## AlGa7N8 (Cm): setting the density by adjusting the pressure

The question was at which pressure the density of AlGa7N8 (Cm) reaches 5.698 g/cm³, to within 0.010 g/cm³. I've tried to answer it with CHGNet 0.3.0 calculations in the chgnet package. We can run at 0, 2, 4, 6 and 8 GPa, but not at anything in between or beyond those.

Starting at 0 GPa, I obtained 5.634 g/cm³. Because pressure raises the density, a value that is too low tells you which side of the range to search. I therefore went to 2 GPa and got 5.691 g/cm³. That falls within the tolerance, so no further runs were needed.